Search among crystals of space group Pm for a given bulk modulus

Target: a bulk modulus of 251.2 GPa, within 5.0 GPa, among 10 crystals of space group Pm. Each candidate is calculated in turn with PET-OMat-S in UPET. The mean nearest-neighbour distance of each candidate is known from earlier calculations:

```
candidate    mean nearest-neighbour distance (Å)
Hf2Nb2CN3                                 2.2136
Al6Sb2As3P                                2.4949
Ni5Pd2PtSi8                               2.3380
Li3PdPt6                                  2.6724
Ni2PtIrSi4                                2.3403
Co6NiRh                                   2.4800
ScGa2InN4                                 2.0092
Ti4Al4NiCu3                               2.5401
TaNb2V3N6                                 2.1178
Pt5RuSi5Ge                                2.4451
```

Among crystals of space group Pm, a larger mean nearest-neighbour distance has mostly gone with a lower bulk modulus in earlier results. The search uses this as a guide.

1. We start with Ni2PtIrSi4, which gives 178.2 GPa.
2. Since the value falls short of the target, TaNb2V3N6 follows, with a smaller mean nearest-neighbour distance (2.1178 Å) and a result of 328.2 GPa.
3. A straight line through the last two points meets the target at a mean nearest-neighbour distance of about 2.2320 Å, so Hf2Nb2CN3 (2.2136 Å) is next. It gives 254.6 GPa.

With the target of 251.2 GPa met within tolerance, this crystal ends the search. In total, three runs were made.